To find the pressure at which HfSn3O8 (Pmmm) has a lattice parameter b of 5.0167 Å, within 0.0020 Å, a series of PET-OMAD-S+D3(BJ) calculations was run in UPET. Only the settings 0, 1.5, 3, 4.5 and 6 GPa were available for the runs.

A first calculation at 0 GPa returns 5.0478 Å. At this point the result is too high. It is known that pressure usually shortens the lattice parameters. This points the search toward 3 GPa, where the value is 5.0265 Å. According to a straight line through the previous two runs, the target lies at about 4.4 GPa. At 4.5 GPa, the setting closest to this, the calculation gives 5.0163 Å. This meets the target of 5.0167 Å within the tolerance, so the search stops after three runs.